Here the target is a degree of spin polarisation near the Fermi level of 99 %, within 4 %. There are 10 crystals that contain molybdenum to choose from. We work through them one at a time with r2SCAN in Quantum ESPRESSO. The structures were relaxed beforehand with PBEsol.

The known values of mean atomic mass for the candidates are as follows.

| candidate | structure | mean atomic mass (u) |
|---|---|---|
| Ba2ZrMoO6 | Fm-3m | 55.78 |
| CoMo3 | Pm-3n | 86.70 |
| FeMo | Cmme | 75.90 |
| FeWMoB2 | Cmmm | 71.45 |
| Co3Mo | P6_3/mmc | 68.19 |
| VMo2S4 | C2/m | 53.01 |
| FeMoB2 | Pmc2_1 | 43.35 |
| CoW6Mo | P-6m2 | 157.24 |
| ScMnCoMo | P4mm | 63.69 |
| MoO2 | P4_2/mnm | 42.65 |

Among crystals that contain molybdenum, a higher mean atomic mass mostly goes with a lower degree of spin polarisation near the Fermi level. We use this to choose the next candidate.

The first candidate is VMo2S4. Its degree of spin polarisation near the Fermi level comes out at 28 %. A lower mean atomic mass should bring the value up. So we try MoO2, at 42.65 u. The result is 100 %. So this crystal is the one sought. We stop here.